# Which of the crystals that contain lanthanum meets a target Fermi velocity

Calculations with PBE in VASP search 12 crystals that contain lanthanum for a Fermi velocity of 6.8 ×10⁵ m/s, within 0.1 ×10⁵ m/s, one candidate at a time. The table below collects the volume per atom of every candidate, taken from earlier calculations.

| candidate | structure | volume per atom (Å³) |
|---|---|---|
| La3In | Cu3Au type | 32.73 |
| La3Al | Cu3Au type | 30.97 |
| La2InCu | P4/mmm | 27.71 |
| La3Tl | Cu3Au type | 32.83 |
| LaMgAg2 | Heusler | 23.96 |
| LaO | rock salt | 17.17 |
| LaTiPt2 | Heusler | 20.60 |
| LaNiAg | P-6m2 | 22.51 |
| Li2LaSn | Heusler | 21.71 |
| Li3La | Cu3Au type | 27.17 |
| LaCu2 | P6/mmm | 20.98 |
| LaCuAg | P-6m2 | 23.23 |

For crystals that contain lanthanum, earlier results link a larger volume per atom to a lower Fermi velocity in most cases, and the search relies on this link.

The first candidate is LaCuAg, and its Fermi velocity is 4.8 ×10⁵ m/s.

Since the value is too low, the search moves to LaO, whose volume per atom is smaller at 17.17 Å³. Its result is 6.8 ×10⁵ m/s.

With this result, the search has found the crystal it looks for.